Target: a lattice parameter c of 3.9616 Å for HfTi2Pb3O9 (Cmmm), within 0.0020 Å, set by pressure. Runs use LDA in VASP. The accessible settings are limited to 0, 2, 4 and 8 GPa.

The first run, at 0 GPa, gives 3.9749 Å.

The current value is too high. It is known that pressure usually shortens the lattice parameters, so the search moves to 4 GPa and obtains 3.9497 Å.

The last two runs, joined by a straight line, reach the target at about 2.1 GPa. The run at 2 GPa, the nearest setting, yields 3.9621 Å.

The target 3.9616 Å is met within the tolerance, which ends the search after three runs.